For Fe2Si (P6_3/mmc), the pressure is sought at which the mean nearest-neighbour distance equals 2.3266 Å to within 0.0010 Å. The runs are done with PBEsol in GPAW. The available settings are limited to 0, 1.5, 3 and 6 GPa.

A first calculation at 0 GPa yields 2.3321 Å. It is known that pressure usually brings the atoms closer together. The value so far being too high, 1.5 GPa was chosen next and gave 2.3268 Å. The target of 2.3266 Å is met within the tolerance, and the search is complete.